The aim is the biaxial strain in the (0001) plane giving Pt2Si (P-62m) a volume per atom of 14.316 Å³, within 0.020 Å³, found by PBEsol calculations in the unnamed plane-wave code. Results are available solely for -4.5, -3, -1.5 and 0 %.

A first calculation at 0 % yields 14.366 Å³.

The result is too high, and because stretching a crystal usually gives it more volume, the correction points toward -1.5 %. The run there gives 14.276 Å³.

The search finds no suitable setting. Results for -1.5 % and 0 %, which are neighbours, bracket 14.316 Å³ without either falling within the tolerance. Interpolating linearly between them gives about -0.8 %, while the closest actual setting is -1.5 %, at 14.276 Å³.